Matching a target volume per atom within crystals of space group P-4m2

Using LDA in GPAW, we compute the volume per atom of 13 crystals of space group P-4m2 one by one until a candidate reaches 22.228 Å³ within 0.600 Å³.

We list the known mean atomic mass of the candidates below.

```json
[
  {"candidate": "Cd2TeS", "mean atomic mass (u)": 96},
  {"candidate": "HgSnS2", "mean atomic mass (u)": 96},
  {"candidate": "SiGe3", "mean atomic mass (u)": 61},
  {"candidate": "GaBAs2", "mean atomic mass (u)": 58},
  {"candidate": "Ga2AsN", "mean atomic mass (u)": 57},
  {"candidate": "Al2SbP", "mean atomic mass (u)": 52},
  {"candidate": "InBAs2", "mean atomic mass (u)": 69},
  {"candidate": "Mg2Ag2BiSb", "mean atomic mass (u)": 99},
  {"candidate": "ZnCdO2", "mean atomic mass (u)": 52},
  {"candidate": "Ga3AlAs4", "mean atomic mass (u)": 67},
  {"candidate": "TaAlO4", "mean atomic mass (u)": 45},
  {"candidate": "WSiGe2", "mean atomic mass (u)": 89},
  {"candidate": "CdSnAs2", "mean atomic mass (u)": 95}
]
```

In earlier results for crystals of space group P-4m2, crystals with a higher mean atomic mass mostly show a larger volume per atom. The search relies on this trend. We start with SiGe3 and obtain a volume per atom of 21.603 Å³. Since the result is too low, the next candidate has a higher mean atomic mass. Ga3AlAs4 (67 u) gives 22.342 Å³. With this result inside the tolerance, the search identifies this crystal and concludes after two runs.